We search 9 crystals that contain lutetium for one with a minimum direct gap of 1.52 eV, give or take 0.10 eV, running r2SCAN+D3(BJ) in VASP for one candidate at a time. Before these calculations, another method, r2SCAN, relaxes the crystal structures.

The mean atomic mass is already known for every candidate:

| candidate | structure | mean atomic mass (u) |
|---|---|---|
| LuBO3 | R-3c | 46.8 |
| LuZnCuAs2 | P3m1 | 90.7 |
| LuAgSeS | I4_1md | 98.5 |
| LaLuO3 | C2/m | 72.4 |
| LuCdCuAs2 | P3m1 | 100.2 |
| LuMgCuAs2 | P3m1 | 82.5 |
| LaLuS3 | C2/m | 82.0 |
| LuInO3 | R-3 | 67.6 |
| LaLuSe3 | C2/m | 110.2 |

For crystals that contain lutetium, earlier results link a higher mean atomic mass to a smaller minimum direct gap in most cases. That guides which candidate comes next.

1. Starting candidate LuZnCuAs2. Result: 0.88 eV.
2. Since the value is too low, we try LuMgCuAs2, which has a lower mean atomic mass (82.5 u). Result: 1.53 eV.

This crystal fits 1.52 eV, so the search closes after two runs.